Using CP2K 2026.2 with PBE, we determined which thickness of a hydrogen-capped film with (110) faces brings the minimum direct gap of Ge (diamond) to 1.13 eV, allowing a deviation of 0.06 eV. Runs are available at 4, 6, 8 and 10.1 Å and at no other settings.

Starting at 6 Å, we obtain 1.47 eV.

The value exceeds the target. To establish the direction of change, we ran a second calculation at 4 Å, which yields 2.05 eV.

This moves away from the target. Going in the opposite direction to 10.1 Å yields 0.84 eV.

Since the target is bracketed by the runs at 6 Å and 10.1 Å, the next calculation was made at 8 Å, within this interval, and yields 1.10 eV.

This lies within the tolerance, and the search ends here.